Using BLYP+D4 in VASP 6.6.1, we went through 8 crystals of space group I4/mmm one candidate at a time, looking for one with a volume per atom of 39.02 Å³, within 0.70 Å³. The mean atomic mass of each candidate is already available, as the following table shows.

```
candidate  mean atomic mass (u)
I                           127
Sn                          119
Ge                           73
WSi2                         80
BaO2                         56
Sb                          122
CsAuBr3                     114
In                          115
```

We are guided by earlier results for crystals of space group I4/mmm, in which a higher mean atomic mass mostly came with a larger volume per atom.

The search starts with Ge, which gives 22.50 Å³.

The result falls short of the target, which points to a higher mean atomic mass. We therefore take I (127 u) and obtain 38.58 Å³.

The result falls within the tolerance, so this is the crystal the search was after.